The question here is at which biaxial strain in the (10-10) plane the volume per atom of ZnS (wurtzite) reaches 19.70 Å³, within 0.03 Å³. We answer it with SCAN calculations in GPAW 26.7.0. You can choose from -0.75, 0, +0.75 and +1.5 %. Other settings cannot be run.

Running at 0 % first, we obtain 19.34 Å³.

The result so far is too low. Since stretching a crystal usually gives it more volume, the next run moves to +1.5 %, which gives 19.69 Å³. That is close enough to 19.70 Å³, and the search ends after two runs.